## Working out the shear strain between [110] and [001] needed for a given Fermi velocity in TiN (rock salt)

We used FLEUR MaX-R8.1 with PBEsol to work out which shear strain between [110] and [001] gave TiN (rock salt) a Fermi velocity of 7.04 ×10⁵ m/s, allowing 0.01 ×10⁵ m/s either way. Before any of this, the crystal structures had been relaxed with PBE. Only the settings 0, +1.8, +3.6 and +5.4 % are admissible for the calculations.

We opened with a run at 0 %. It returned 7.12 ×10⁵ m/s.
That first run, at the outermost setting, gave a value that was too high. Nothing lay past it, so we went the other way to +3.6 %, and the result was 7.03 ×10⁵ m/s.
This was close enough to 7.04 ×10⁵ m/s, so no further runs were needed.